Adjusting the biaxial strain in the (001) plane to set the volume per atom of Si5C3 (P-43m)

For Si5C3 (P-43m), the question is which biaxial strain in the (001) plane brings the volume per atom to 13.200 Å³, within 0.050 Å³. Runs with PET-OMat-S in UPET 0.3.1 settle it. Calculations are available only at the following settings: -3, -1.5, 0, +1.5 and +3 %.

Starting at 0 %, we find 12.702 Å³.

It helps here to recall that stretching a crystal usually gives it more volume. The value obtained so far is too low, so the next run uses +3 %, on the side this indicates, and yields 13.186 Å³.

This is close enough to the target, and no further run is needed.